I looked among 15 crystals that contain zinc for a maximum zone-centre phonon frequency without LO shift of 389.7 cm⁻¹, within 10.0 cm⁻¹. The maximum zone-centre phonon frequency without LO shift was calculated for one candidate after another, with PET-OMat-S+D3(BJ) in UPET. The following table shows, for every candidate, the volume per atom known from earlier calculations.

```
candidate     structure  volume per atom (Å³)
ZnAlGaSe4           I-4                 23.66
Zn3Cd3Te5S         P3m1                 29.76
ZnAgPS4             I-4                 21.46
Zn4Te2SeS         P-42m                 24.50
ZnSnSe2             R3m                 26.86
ZnHg2S3           I-4m2                 23.58
Zn4Te3S              Cm                 25.91
ZnCd5SeS5            Cm                 24.72
ZnTe        zinc blende                 28.21
ZnSnS3             P3m1                 22.33
Zn2NCl              R3m                 16.58
Zn5Te2SeS2         Imm2                 23.39
Zn3CdO4           P-4m2                 13.13
ZnCdHgSe3          P3m1                 26.89
HgZnTe2            P3m1                 31.61
```

I relied on a trend seen in earlier results for crystals that contain zinc: where the volume per atom is larger, the maximum zone-centre phonon frequency without LO shift mostly falls.

The first candidate is Zn3Cd3Te5S, and its maximum zone-centre phonon frequency without LO shift comes out as 277.0 cm⁻¹.

Since the result is too low, the next candidate has a smaller volume per atom. I chose Zn4Te3S (25.91 Å³), which gives 271.7 cm⁻¹.

The rule of thumb failed for Zn4Te3S, whose result moved away from the target. The volume per atom is not the only factor, so I went on with the search. Since the result is too low, the next candidate has a smaller volume per atom. I chose ZnAgPS4 (21.46 Å³), which gives 523.0 cm⁻¹.

A straight line through the last two results puts the target at a volume per atom of about 23.82 Å³. Of the remaining candidates, ZnAlGaSe4 comes nearest, at 23.66 Å³. It gives 372.2 cm⁻¹.

The linear estimate from the last two results is a volume per atom of about 23.40 Å³. Among the remaining crystals, Zn5Te2SeS2 with 23.39 Å³ is nearest, and its result is 293.9 cm⁻¹.

Here the result for Zn5Te2SeS2 went against the rule of thumb, away from the target. Since the volume per atom does not settle it, the search continues. Since the result is too low, the next candidate has a smaller volume per atom. I chose ZnSnS3 (22.33 Å³), which gives 392.3 cm⁻¹.

This crystal is the one I was looking for.